**Dependence of the mean nearest-neighbour distance of ZnAg6Si (Pmm2) on biaxial strain in the (001) plane**

For ZnAg6Si (Pmm2), we seek the biaxial strain in the (001) plane at which the mean nearest-neighbour distance comes to 2.818 Å within 0.001 Å, using PET-OMat-S calculations in UPET 0.3.1. Calculations are available only at 0, +0.75, +1.5 and +2.25 %, so the answer must be chosen from these settings.

In the first run, at 0 %, the value obtained is 2.792 Å. Because stretching a crystal usually moves its atoms apart, a value that is too low calls for a move to +0.75 %. That setting gives 2.807 Å. A linear estimate from the last two results puts the target at about +1.30 %, so the run is made at +1.5 %, the closest setting available, and gives 2.813 Å. A straight line through the two latest results gives about +2.12 % for the target. The nearest available setting, +2.25 %, yields 2.819 Å. With 2.819 Å at +2.25 %, the target of 2.818 Å is met after four runs.